Calculations with SevenNet-l3i5 in SevenNet are used to find at which pressure the mean nearest-neighbour distance of HfNb3O8 (Immm) comes to 2.0194 Å, within 0.0020 Å. The available settings are 0, 3, 6 and 12 GPa. No other settings can be run.

First run: 0 GPa, giving 2.0584 Å.

So far the value is too high. We know that pressure usually brings the atoms closer together. The search therefore moves to 6 GPa and obtains 2.0386 Å.

A straight line through the last two runs reaches the target at about 11.8 GPa. The nearest available setting is 12 GPa. It gives 2.0207 Å.

This value is within the tolerance of the target. The search took three runs in total.